Identification of a crystal with a given maximum zone-centre phonon frequency without LO shift among crystals that contain gallium

Among 14 crystals that contain gallium, one is sought whose maximum zone-centre phonon frequency without LO shift equals 320.79 cm⁻¹ to within 20.00 cm⁻¹. Candidates are calculated in turn with r2SCAN, using VASP. Listed below is the mean nearest-neighbour distance of each candidate, as found in earlier calculations.

| candidate | mean nearest-neighbour distance (Å) |
|---|---|
| GaIn2As3 (I-4m2) | 2.561 |
| GaAlAs2 (P-3m1) | 2.641 |
| Al2Ga2SbN3 (Pm) | 2.002 |
| CaGa2 (cubic Laves) | 2.946 |
| Cr3GaO (Pm-3m) | 2.064 |
| Ga4Sb2AsP (I-4) | 2.460 |
| GaAsS4 (I-4) | 2.198 |
| Ga2SbAs3 (P3m1) | 2.500 |
| Ga2TeSeS (Cc) | 2.388 |
| Ga5SbAs2P2 (Imm2) | 2.440 |
| SrGa2 (P6/mmm) | 2.811 |
| GaBSbP (R3m) | 2.145 |
| Ga2SbAs (Pmn2_1) | 2.499 |
| AlGaNi2 (Heusler) | 2.483 |

The selection is guided by a trend found earlier for crystals that contain gallium: those with a larger mean nearest-neighbour distance tend to have a lower maximum zone-centre phonon frequency without LO shift.

The search begins with SrGa2. Its maximum zone-centre phonon frequency without LO shift is calculated to be 220.20 cm⁻¹. Being too low, this result points to a crystal with a smaller mean nearest-neighbour distance. The choice falls on GaAlAs2 (2.641 Å), which yields 284.53 cm⁻¹. Drawing a straight line through the last two points, one expects the target at a mean nearest-neighbour distance of roughly 2.545 Å. GaIn2As3, with 2.561 Å, lies nearest to this and yields 242.32 cm⁻¹. For GaIn2As3, the value departs from the target rather than approaching it, which shows that the mean nearest-neighbour distance is not all that matters. The search goes on. Being too low, this result points to a crystal with a smaller mean nearest-neighbour distance. The choice falls on Ga5SbAs2P2 (2.440 Å), which yields 352.68 cm⁻¹. The last two results, joined by a straight line, suggest a mean nearest-neighbour distance of about 2.475 Å. Among the candidates not yet calculated, AlGaNi2 (2.483 Å) is closest. It gives 315.18 cm⁻¹. This crystal therefore meets the requirement, and the search ends.